Starting from 11 crystals of two elements, candidates were calculated one by one with PBEsol in the unnamed plane-wave code to find one with an electronic permittivity of 4.355, within 0.100. The band gap of each candidate was known from earlier calculations and is listed below.

```
candidate    structure  band gap (eV)
CaCl2             Pnnm          5.360
Ga2O3             C2/m          2.218
GaN        zinc blende          1.702
SeO2        P2_12_12_1          3.237
ZrO2          fluorite          3.329
BaC2              C2/m          2.010
TlBr         rock salt          1.834
AlN           wurtzite          4.095
GeO2            P3_121          3.359
AuCl          I4_1/amd          1.434
Zr3N4            I-43d          1.457
```

The choice of the next candidate was guided by earlier results for crystals of two elements: in these, a larger band gap was mostly found together with a lower electronic permittivity.

TlBr was taken as the first candidate. Its electronic permittivity was 5.375. Being too high, this pointed to a crystal with a larger band gap. The choice was SeO2, with 3.237 eV, and it gave 4.347. The search ended here, since this crystal was the one being looked for.